# A worked search: density across crystals that contain zirconium

The task is to find a crystal with a density of 9.748 g/cm³ among 15 crystals that contain zirconium. A result within 0.400 g/cm³ counts. We run LDA in SIESTA, one candidate at a time. To guide the choice, we use the mean atomic mass. It is known for all candidates, as listed below.

```json
[
  {"candidate": "SrZrAl2O6 (I-42m)", "mean atomic mass (u)": 33},
  {"candidate": "ZrTiSi2 (Pmn2_1)", "mean atomic mass (u)": 49},
  {"candidate": "ZrInAu2 (Heusler)", "mean atomic mass (u)": 150},
  {"candidate": "Zr3HfSe8 (P-43m)", "mean atomic mass (u)": 90},
  {"candidate": "ZrHf3O8 (Cmmm)", "mean atomic mass (u)": 63},
  {"candidate": "ZrTa5CN5 (P3m1)", "mean atomic mass (u)": 90},
  {"candidate": "ZrNbC (P2/m)", "mean atomic mass (u)": 65},
  {"candidate": "Zr2Si2SO7 (Cm)", "mean atomic mass (u)": 32},
  {"candidate": "ZrC2 (I4_1/amd)", "mean atomic mass (u)": 38},
  {"candidate": "ZrS (WC type)", "mean atomic mass (u)": 62},
  {"candidate": "ZrSe (WC type)", "mean atomic mass (u)": 85},
  {"candidate": "ZrZnNi4 (F-43m)", "mean atomic mass (u)": 65},
  {"candidate": "ZrGe2 (Cmcm)", "mean atomic mass (u)": 79},
  {"candidate": "Zr3Hg (Pm-3n)", "mean atomic mass (u)": 119},
  {"candidate": "ZrTaTeS3 (P3m1)", "mean atomic mass (u)": 83}
]
```

For crystals that contain zirconium, past results show a trend. When the mean atomic mass is higher, the density is mostly higher as well. We let this guide the search.

We start with SrZrAl2O6. The result is 5.549 g/cm³. To bring the value up, the next candidate has a higher mean atomic mass: ZrGe2 (79 u). The result is 7.440 g/cm³. With the result below the target, the search moved to Zr3HfSe8, whose mean atomic mass is higher at 90 u, and obtained 6.532 g/cm³. With Zr3HfSe8, we got further from the target, not closer. The rule of thumb failed here. Other factors matter besides the mean atomic mass. The search continues. Since the value is too low, a crystal with a higher mean atomic mass is chosen next. This is Zr3Hg, with 119 u, and it gives 9.657 g/cm³. This crystal meets the target, 9.748 g/cm³, and we stop after four runs.